Candidates are calculated one after another until one has a transverse speed of sound of 3.9 km/s, within 0.1 km/s. The pool holds 13 crystals of three elements. The method is PET-OMat-S in UPET 0.3.1.

The mean nearest-neighbour distance of every candidate is known from earlier calculations. It is listed below.

| candidate | mean nearest-neighbour distance (Å) |
|---|---|
| MnFeB (P4/nbm) | 2.13 |
| Hf4NbC5 (I4/mmm) | 2.29 |
| Sc3TiN4 (Pm-3m) | 2.22 |
| TiNbSi (P-62m) | 2.59 |
| In2NiS4 (spinel) | 2.38 |
| ThPtPb (P-62m) | 3.00 |
| TiAl2Pt (Heusler) | 2.70 |
| Pb2TeS (P4/mmm) | 3.16 |
| MnFeCo2 (P4/mmm) | 2.48 |
| Al4AsP3 (Cm) | 2.39 |
| Zn4HgTe5 (I-4) | 2.70 |
| MnCoPt2 (P3m1) | 2.57 |
| TaNb2C3 (P-3m1) | 2.23 |

The choice of candidate follows a rule for crystals of three elements. In earlier results, a larger mean nearest-neighbour distance mostly came with a lower transverse speed of sound.

The search starts with TaNb2C3. The result is 4.1 km/s. This is above the target. The next candidate should have a larger mean nearest-neighbour distance. The choice is In2NiS4 (2.38 Å), which gives 2.0 km/s. This is below the target. The next candidate should have a smaller mean nearest-neighbour distance. The choice is Hf4NbC5 (2.29 Å), which gives 3.9 km/s. The crystal matches the target within the tolerance. No further candidates are needed.